Which of 10 crystals of two elements has a mean nearest-neighbour distance of 2.8792 Å, within 0.0200 Å? We calculate the mean nearest-neighbour distance for one candidate at a time, using vdW-DF-cx in SIESTA. For each candidate, the mean atomic mass is known in advance. The values are listed here.

| candidate | mean atomic mass (u) |
|---|---|
| AgBr (rock salt) | 93.89 |
| PbS (rock salt) | 119.63 |
| TaIr3 (Cu3Au type) | 189.40 |
| Si2Sn (I4/mmm) | 58.29 |
| CoPt (R-3m) | 127.01 |
| IrPb (NiAs type) | 199.71 |
| CaCu5 (P6/mmm) | 59.63 |
| CaPb3 (Cu3Au type) | 165.42 |
| AgF (CsCl type) | 63.43 |
| RuSe2 (Pa-3) | 86.34 |

The choice was guided by earlier results for crystals of two elements. In that group, those with a higher mean atomic mass mostly have a larger mean nearest-neighbour distance. First we calculate PbS. It gives 2.9813 Å. Since the result is too high, we look for a lower mean atomic mass. AgBr has 93.89 u. Its result is 2.8737 Å. That matches the target of 2.8792 Å within the tolerance. The search ends with this crystal.